## BaSnO3 (cubic perovskite): setting volume per atom by share of Ba replaced by Sr

Goal: find the share of Ba replaced by Sr at which the volume per atom of BaSnO3 (cubic perovskite) reaches 14.640 Å³, within 0.040 Å³. Calculations with MACE-MPA-0 in MACE. We can compute at 0, 33.3, 66.7 and 100 %, and at no setting in between.

Starting at 100 %: 13.876 Å³. Too low on the first run, which already used an extreme setting. The search can only continue on the opposite side. 66.7 % gives 14.139 Å³.

The last two runs put the target at about 3 % on a straight line. The closest setting, 0 %, gives 14.650 Å³. That meets the target of 14.640 Å³ within tolerance. Search closed after three runs.

Runs so far, in the order they were carried out:

| share replaced (%) | volume per atom (Å³) |
|---|---|
| 100 | 13.876 |
| 66.7 | 14.139 |
| 0 | 14.650 |